Which of 11 crystals that contain carbon has a Young's modulus of 263.1 GPa, within 10.0 GPa? The Young's modulus is calculated with MACE-MPA-0 in MACE, one candidate at a time.

The table below lists the formation energy of every candidate, taken from earlier calculations.

```
candidate     structure  formation energy (eV/atom)
Ti4Ta4CN7          Amm2                     -1.3141
GeSn3C2          C222_1                      0.6214
Ge2SnPb3C2         Pmm2                      0.7919
La4Zn8As3PC4       I4mm                     -0.2449
LaNdB4C4           P4/m                     -0.4850
NbCrC2            P-6m2                     -0.0046
In4C3              R-3m                      1.0412
TaGaC2              R3m                      0.2822
TaAlWC              R3m                     -0.2272
TiSi2CO8             C2                     -2.4379
ZrHf2C2N           P3m1                     -1.3000
```

For crystals that contain carbon, earlier results show that formation energy and Young's modulus mostly move in opposite directions: a higher formation energy usually means a lower Young's modulus. The choice follows from this.

The first candidate is La4Zn8As3PC4, with a Young's modulus of 82.9 GPa.

To bring the value up, we pick a crystal whose formation energy is lower: ZrHf2C2N, at -1.3000 eV/atom. The result is 455.5 GPa.

The linear estimate from the last two results is a formation energy of about -0.7552 eV/atom. Of the crystals left, LaNdB4C4, at -0.4850 eV/atom, is nearest, and it gives 259.1 GPa.

The search is therefore complete after three runs, and this crystal is the answer.